The task is to find out at which biaxial strain in the (001) plane the band gap of GeSnSeS (P2_1/m) equals 0.451 eV, within 0.020 eV, using calculations with r2SCAN in VASP. Before these calculations, the crystal structures had been relaxed with a different method, rev-vdW-DF2. The available settings are -1.5, -1, -0.5 and 0 %, and runs can only be done at these values.

At 0 %, the first calculation gives 0.777 eV. Here is what we know so far: the first run used the end of the range, and its value is too high. The remaining settings all lie on one side of it. Trying −0.5 % next, we get 0.677 eV. The linear estimate from the last two runs is about −1.63 %. The closest setting we can use is −1.5 %, which gives 0.441 eV. This falls within the tolerance, so the search is finished.

Here are all the runs from this walkthrough, shown in the order we ran them.

| strain (%) | band gap (eV) |
|---|---|
| 0 | 0.777 |
| −0.5 | 0.677 |
| −1.5 | 0.441 |